I have 12 films with (010) faces to choose from and want one with an electron affinity of 1.285 eV, within 0.100 eV. The electron affinity is calculated with PBE0@PBE in GPAW, candidate by candidate. All structures come from an earlier relaxation with r2SCAN.

From earlier calculations I already know the band gap of each candidate:

\begin{tabular}{lrrr}
\hline
candidate & crystal structure & film & band gap (eV) \\
\hline
Al2SiGeO7(010) & Cm & 3.9 Å & 3.763 \\
AlGaIn4N6(010) & Cm & 10.2 Å & 2.342 \\
BiSI(010) & Pnma & 4.2 Å & 3.736 \\
LaTaO4(010) & P2/c & 5.7 Å & 7.083 \\
Al2GaInSbAs3(010) & Cm & 6.2 Å & 1.562 \\
In2O3(010) & Pbcn & 11.0 Å & 2.330 \\
Cd4PbS5(010) & C2/m & 3.9 Å & 3.468 \\
Ga3AlN4(010) & Cm & 6.3 Å & 4.003 \\
SiGe5(010) & Imm2 & 12.1 Å, H-capped & 2.057 \\
Cd2HgTe2S(010) & Imm2 & 8.9 Å & 2.303 \\
Li5AlO4(010) & Pmmn & 6.4 Å & 5.263 \\
Al2Se3(010) & Cc & 13.4 Å & 3.601 \\
\hline
\end{tabular}

Within films with (010) faces, the earlier data show that a larger band gap usually means a smaller electron affinity. This guides which crystal I look at next.

I start with Al2SiGeO7(010), whose electron affinity comes out as 3.691 eV.

To bring the value down, I go to a crystal with a larger band gap: LaTaO4(010) (7.083 eV). It gives 1.242 eV.

With this crystal I have found the one with 1.285 eV, after two runs in all.